I want to find the biaxial strain in the (010) plane at which the minimum direct gap of LiNbBi2O6 (Pm) reaches 2.705 eV, within 0.006 eV, using PBE calculations in SIESTA. The structures are not relaxed at this level. I took them from a PBEsol relaxation done beforehand. I can only run the calculations at 0, +1, +2 and +3 %.

Run 1 at 0 %: 2.797 eV.

My starting point was already at the end of the range, and the result there was too high. That leaves only one direction to go, so the next run was +2 %, which gave 2.706 eV.

Close enough to 2.705 eV. Search done.